Which of the crystals that contain indium has the wanted band gap?

Out of 9 crystals that contain indium, which one has a band gap of 1.7 eV (within 0.1 eV)? To find out, we calculated the band gap for the candidates one after the other, using r2SCAN in VASP. All crystal structures come from an earlier relaxation with PBEsol. For every candidate the mean atomic mass is already known, and we list it here.

| candidate | mean atomic mass (u) |
|---|---|
| GaInP2 (P3m1) | 62 |
| GaIn2N3 (Cc) | 57 |
| AlGaIn2Se4 (Pm) | 80 |
| Al2InP3 (P3m1) | 44 |
| In2AuSn2 (Fmm2) | 133 |
| In4BiAsP2 (P1) | 101 |
| Al2In5N7 (C2) | 52 |
| AlGaInBiSb4 (I-4) | 113 |
| Al3Ga2In3As6P2 (Pm) | 67 |

For crystals that contain indium, a higher mean atomic mass usually goes along with a smaller band gap, based on earlier results. This helped us choose the next candidate.

1. The first candidate is AlGaInBiSb4, and its band gap comes out as 0.0 eV.
2. The result is too low. Al2InP3, with a mean atomic mass of 44 u, is a candidate with a lower mean atomic mass, and it gives 1.7 eV.

This matches 1.7 eV within the tolerance, so the search is over.